We are looking for a crystal among 15 crystals of space group I4/mmm whose elastic constant C13 is 35 GPa, give or take 5 GPa. Each candidate is calculated separately with PBE in the unnamed plane-wave code.

The table below lists the mean nearest-neighbour distance of each candidate, taken from earlier calculations.

| candidate | mean nearest-neighbour distance (Å) |
|---|---|
| Y2ScInN4 | 2.33 |
| Cs2RbCl3 | 3.42 |
| Sc3AlN4 | 2.16 |
| LiAgS | 2.38 |
| Cs4RbCa2As3 | 3.49 |
| Cs2RbI3 | 3.82 |
| La2NiS4 | 2.63 |
| TaW3Si8 | 2.64 |
| NbGe2 | 2.78 |
| Y2Al5In | 3.06 |
| Na4LiF5 | 2.21 |
| WGe2 | 2.70 |
| Na4LiBr5 | 2.90 |
| Cs2RbF3 | 2.92 |
| Sc3In2N5 | 2.25 |

We can use a trend from earlier results here. For crystals of space group I4/mmm, those with a larger mean nearest-neighbour distance mostly have a lower elastic constant C13.

1. The search begins with Cs2RbI3. Its elastic constant C13 is 3 GPa.
2. Since the result is too low, the next candidate should have a smaller mean nearest-neighbour distance. We take Cs4RbCa2As3 (3.49 Å) and get 8 GPa.
3. To bring the result up, we choose Y2Al5In, whose mean nearest-neighbour distance of 3.06 Å is smaller. Its result is 33 GPa.

Its value is close enough to 35 GPa, which makes it the crystal we wanted. The search took three runs.